### A target shear modulus among crystals of space group R3 that contain oxygen

To find which of 10 crystals of space group R3 that contain oxygen reaches a shear modulus of 81.53 GPa within 2.00 GPa, the candidates are calculated one by one with PET-OMAD-S in UPET 0.3.1. Values of the volume per atom, known from earlier calculations, are collected below for all candidates.

| candidate | volume per atom (Å³) |
|---|---|
| Li2MoSnO6 | 10.377 |
| MgZnSn2O6 | 11.385 |
| MgZnGe2O6 | 9.858 |
| TiCd2SnO6 | 12.398 |
| MgZnSi2O6 | 8.934 |
| Li2TiWO6 | 9.947 |
| Mg2SiGeO6 | 9.313 |
| Li2ZrMoO6 | 10.634 |
| Al3GaO6 | 8.847 |
| Na2TiWO6 | 11.265 |

The choice of the next candidate draws on earlier results for crystals of space group R3 that contain oxygen: there, a larger volume per atom mostly accompanies a lower shear modulus.

1. The first candidate is TiCd2SnO6, with a shear modulus of 43.06 GPa.
2. To bring the value up, the next candidate is Li2MoSnO6, whose volume per atom is smaller at 10.377 Å³. The result is 82.12 GPa.

This crystal is therefore the one that was sought.